At what biaxial strain in the (0001) plane does the minimum direct gap of BN (P-6m2) come to 6.034 eV, within 0.020 eV? To answer this, we carried out G0W0@PBE calculations with VASP 6.6.1. Before these calculations, the structures were relaxed with a different method, rev-vdW-DF2. Only the settings -1.6, -0.8, 0, +0.8 and +1.6 % are accessible in these calculations.

At 0 %, the first calculation yields 6.123 eV.

This lies above the target. To learn in which direction the value changes, a second run was made at -1.6 %, giving 6.300 eV.

The linear estimate based on the last two runs is about +0.80 %. At +0.8 %, the nearest setting available, the result is 6.029 eV.

This is within the tolerance of the target, and the search ends here.

All of the runs described in this section are summarized below, in the sequence in which they were performed.

```
strain (%)	minimum direct gap (eV)
0	6.123
-1.6	6.300
0.8	6.029
```